We search 14 crystals of space group Imm2 for a formation energy of -1.757 eV/atom, allowing a deviation of 0.080 eV/atom. The calculations, one candidate at a time, use r2SCAN in VASP.

For every candidate the mean nearest-neighbour distance is known from earlier calculations, and the table below summarises these values.

| candidate | mean nearest-neighbour distance (Å) |
|---|---|
| AlIn2As3 | 2.5174 |
| Al2SeS2 | 2.3003 |
| Sr2RuS2O2 | 2.3102 |
| TiTa2W2C5 | 2.1856 |
| Al2Ga3Sb4As | 2.6094 |
| Zn3Sn2O5 | 1.9855 |
| TiTaNbN3 | 2.1380 |
| Si3Ge5Pb2 | 2.4651 |
| NiPdPtSi6 | 2.3756 |
| ZrHf2TiWN5 | 2.1924 |
| HfIn2Cu2SnO8 | 2.0436 |
| Al4Ag3AuO8 | 1.9580 |
| HfAl2Cu2SnO8 | 1.9563 |
| Al3Sb2As | 2.5384 |

The choice of candidates is guided by earlier results for crystals of space group Imm2, in which a larger mean nearest-neighbour distance mostly comes with a higher formation energy.

1. Our first choice is Al2Ga3Sb4As. Its formation energy is -0.270 eV/atom.
2. The result lies above the target. Following the rule of thumb, we pick a crystal whose mean nearest-neighbour distance is smaller, namely TiTa2W2C5 (2.1856 Å), and obtain -0.447 eV/atom.
3. Too high. A crystal with a smaller mean nearest-neighbour distance should bring us closer, so we try HfAl2Cu2SnO8 with 1.9563 Å, which gives -2.239 eV/atom.
4. From the last two results, a linear estimate gives a mean nearest-neighbour distance of roughly 2.0180 Å. Among the candidates left, HfIn2Cu2SnO8 is nearest with 2.0436 Å. The result is -1.759 eV/atom.

With this result the search is over, because this crystal is the one being sought.